**A search over share of Pb replaced by Sn for a target volume per atom in PbSe (rock salt)**

We want to find the share of Pb replaced by Sn at which PbSe (rock salt) has a volume per atom of 28.00 Å³, to within 0.10 Å³. The calculations are done with TPSS in VASP 6.6.1. For this question, only the settings 0, 25, 50, 75 and 100 % are open to us in the runs.

At 100 %, the first calculation gives 27.42 Å³. We started at the edge of the range of settings, and the value obtained there falls short of the target. This leaves only one side open. The second step therefore takes 50 %, and the calculation returns 28.66 Å³. The last two runs, joined by a straight line, point to roughly 77 %. At 75 %, the nearest setting available, the result is 28.05 Å³. That is close enough to the target, and no further run is needed.